Which of the 9 crystals that contain tin reaches a band gap of 1.92 eV, within 0.10 eV? The candidates are calculated in turn with SCAN+rVV10, using VASP. The crystal structures had been relaxed with r2SCAN before these calculations.

The mean atomic mass is already known for each candidate and is listed below.

```
candidate   structure  mean atomic mass (u)
AuSn4          I4_1/a                134.36
SnSiO4           P312                 35.13
SnO2             Pbca                 50.24
Zn2SiSnO6          R3                 37.35
Ni2CuSn       Heusler                 74.91
Sn3PbO8          Immm                 57.61
Ag3Sn          I4/mmm                110.58
CdSn5Se6         C2/m                 98.32
CdAg2SnSe4       Aem2                 95.34
```

Since earlier results for crystals that contain tin show that a higher mean atomic mass mostly comes with a smaller band gap, the candidates are chosen with this in mind.

The search opens with Sn3PbO8. Its band gap is 0.70 eV. This is too low, so a crystal with a lower mean atomic mass is chosen next: SnSiO4, with a mean atomic mass of 35.13 u. It gives 2.52 eV. From the last two results, a linear estimate places the target near a mean atomic mass of 42.54 u. Zn2SiSnO6, with 37.35 u, is the nearest candidate left and gives 2.75 eV. This departs from the rule of thumb: Zn2SiSnO6 lies further from the target. The mean atomic mass is thus not the only factor, and the search proceeds. Since the value lies above the target, SnO2 follows, with its higher mean atomic mass of 50.24 u. It yields 1.92 eV. This agrees with the target of 1.92 eV within the tolerance, which identifies the crystal sought after four runs.